We looked among 8 crystals that contain hafnium for one whose density came to 6.6 g/cm³, within 0.1 g/cm³, calculating one candidate after another with PBEsol+U in VASP 6.6.1.

The mean atomic mass was already known for every candidate, as the table below lists.

| candidate | mean atomic mass (u) |
|---|---|
| ZrHf3O8 (P-42m) | 63 |
| HfSnO4 (I4_1md) | 60 |
| ZrHfGe2O8 (P422) | 45 |
| HfZnCu2S4 (I-42m) | 62 |
| ZrHfTiGeO8 (P222) | 43 |
| SrHf3O6 (P4/mmm) | 72 |
| HfSi2SnO8 (Immm) | 40 |
| ZrHfTi2O8 (P422) | 41 |

For crystals that contain hafnium, earlier results suggested that a higher mean atomic mass usually meant a higher density, so the search followed that lead.

The calculation for ZrHfTiGeO8, the first candidate, gave 6.9 g/cm³. Since the value was above the target, HfSi2SnO8 was tried next, with a lower mean atomic mass of 40 u. The result was 6.6 g/cm³. With that result, the search had found its crystal after two runs.